Using VASP 6.6.1 with r2SCAN, we calculate the mean nearest-neighbour distance of 8 crystals that contain tin one by one until one comes to 2.0985 Å, within 0.0400 Å. The mean atomic masses of the candidates, known in advance, are:

| candidate | structure | mean atomic mass (u) |
|---|---|---|
| SnSiO4 | Pnc2 | 35.13 |
| SnO2 | Pbcn | 50.24 |
| Sn2Pb3Te3Se2 | I4mm | 139.98 |
| Sn4PbTe5 | I4/mmm | 132.00 |
| HfTiSn2O6 | Fm-3m | 55.98 |
| Hf2TiSnO8 | I-42m | 54.30 |
| Ge5Sn2Pb | P3m1 | 100.97 |
| Ag2PdSn | Pmmn | 110.22 |

For crystals that contain tin, earlier results link a higher mean atomic mass to a larger mean nearest-neighbour distance in most cases. Candidates are picked with this in mind. The first result, for SnSiO4, is 1.7773 Å. Since the value is below the target, we turn to HfTiSn2O6, with a higher mean atomic mass of 55.98 u. It returns 2.1412 Å. A straight line through the last two results puts the target at a mean atomic mass of about 53.53 u. Of the remaining candidates, Hf2TiSnO8 comes nearest (54.30 u), and it gives 1.9711 Å. The search ends without a match. From the results so far and the rule that guided the search, the wanted crystal should have a mean atomic mass between 54.30 u and 55.98 u, but none of the untried candidates lies in that range. The closest result was that of HfTiSn2O6, at 2.1412 Å.